The aim is to find the shear strain between [0001] and [11-20] at which Si3N4 (P31c) has a band gap of 4.74 eV, to within 0.01 eV. Runs are made with v2-sregTM in VASP. Before these calculations, the structures had been relaxed with HSE06. Possible runs are restricted to the settings 0, +1.8, +3.6 and +5.4 %.

At 0 % the result is 4.90 eV. First run: extreme setting, value too high. Only the settings on one side remain, so +1.8 % comes next. Result: 4.86 eV. That moved toward the target without reaching it. Going further, to +3.6 %, gives 4.81 eV. A linear estimate through the two latest runs points to about +6.1 %. Taking the nearest setting, +5.4 %, we obtain 4.74 eV. Since this lies within the tolerance, the setting is accepted and the search ends.